Let's find which of 14 crystals of three elements reaches an elastic constant C12 of 64 GPa, within 6 GPa. The elastic constant C12 of each candidate comes from SevenNet-0+D3(BJ) in SevenNet, one at a time.

Earlier calculations give us the formation energy for each candidate. They are collected here:

```
candidate         structure  formation energy (eV/atom)
GaIn4P5                 R3m                       −0.19
LiBiO3                 R-3c                       −1.30
LiBS2                 I-42d                       −0.93
InAsO4               P3_121                       −1.39
MoTeSe                  R3m                       −0.51
Bi2TeSe                P3m1                       −0.29
GaAlAs2                 R3m                       −0.38
LaLuO3                 P3m1                       −3.60
YAlO3                  P3m1                       −3.10
AlInO3                  R3c                       −2.35
Zr2N2O               I4/mmm                       −2.02
LiTaO2             P6_3/mmc                       −2.42
CsBaI3     cubic perovskite                       −1.93
ZnGeN2                  R3m                       −0.16
```

Among crystals of three elements, a higher formation energy has mostly gone with a lower elastic constant C12 in earlier results, so we can use the formation energy as a guide. First we calculate AlInO3. The result is 149 GPa. Since that's too high, we look for a higher formation energy. For MoTeSe the formation energy is −0.51 eV/atom, and the result is 68 GPa. That meets the target of 64 GPa within the tolerance, so this crystal is the answer. The search took two runs.